Our task is to find a crystal. It should have an effective hole mass of 1.18 mₑ, within 0.08 mₑ. The candidates are 10 crystals of three elements, and we calculate them one by one with PBEsol in Quantum ESPRESSO. The next table shows one known value per candidate. It is the minimum direct gap, taken from earlier calculations.

\begin{tabular}{lrr}
\hline
candidate & structure & minimum direct gap (eV) \\
\hline
Sr6GeO8 & Fm-3m & 1.93 \\
Ga7AsP6 & Cm & 1.54 \\
AlPS4 & I-4 & 2.45 \\
ScGaN2 & R3m & 2.32 \\
Sc4GaN5 & C2/m & 1.22 \\
ScAlO3 & R3 & 4.57 \\
AlPO4 & I-4 & 5.76 \\
VGaO4 & C2/m & 2.40 \\
Al2TeC & I-42d & 0.61 \\
MgZn4O5 & P6\_3mc & 1.03 \\
\hline
\end{tabular}

Earlier work on crystals of three elements gives us a hint. If the minimum direct gap is larger, the effective hole mass is mostly larger as well. We follow this hint when choosing.

1. The first candidate is Al2TeC. Its effective hole mass comes out as 0.41 mₑ.
2. The target is higher than this. We move to a crystal with a larger minimum direct gap. That is Ga7AsP6, at 1.54 eV. The result is 0.19 mₑ.
3. The result for Ga7AsP6 moved away from the target. This goes against the rule of thumb. So the minimum direct gap is not all that counts. We continue the search. Since the result is below the target, the next candidate was AlPS4, with a larger minimum direct gap of 2.45 eV. This gave 0.88 mₑ.
4. The value lies below the target. The next candidate should have a larger minimum direct gap. ScAlO3 has 4.57 eV, and it gives 1.17 mₑ.

So this crystal matches the target of 1.18 mₑ. We can stop the search now.